We ask which of 14 crystals of 5 elements has a formation energy of -2.794 eV/atom, within 0.100 eV/atom. We compute the formation energy for one candidate at a time with PBEsol in Quantum ESPRESSO 7.5.

The table below lists the known mean atomic mass of each candidate.

| candidate | mean atomic mass (u) |
|---|---|
| Mg2ZnCdSe2S2 (Cmm2) | 56.06 |
| K3Ta2NbB2O12 (Amm2) | 39.29 |
| GaIn2SbAsP (Pc) | 87.84 |
| SrMgZrVO6 (F-43m) | 35.01 |
| LaTiAlGeO6 (F-43m) | 38.24 |
| MgTiCdSnO6 (R3) | 39.93 |
| MgZn2Cd2HgO6 (Cm) | 56.37 |
| CsRbInAgF6 (F-43m) | 55.51 |
| Sr4HfTiNb2O12 (I4/mmm) | 47.73 |
| TaNbVC2N (Pm) | 60.47 |
| AlGa2InP2N2 (P2) | 46.40 |
| YSc3Si6N8O6 (Cm) | 25.01 |
| KCd2BO3F2 (R32) | 40.08 |
| Zn2Cd3TeSeS3 (P1) | 77.07 |

Among crystals of 5 elements, those with a higher mean atomic mass mostly have a higher formation energy, according to earlier results. The search uses this trend.

MgZn2Cd2HgO6 is calculated first. The result is -1.279 eV/atom. This exceeds the target. The next candidate has a lower mean atomic mass. We choose SrMgZrVO6, with 35.01 u, which yields -2.744 eV/atom. It matches -2.794 eV/atom within the tolerance. The search ends after two runs.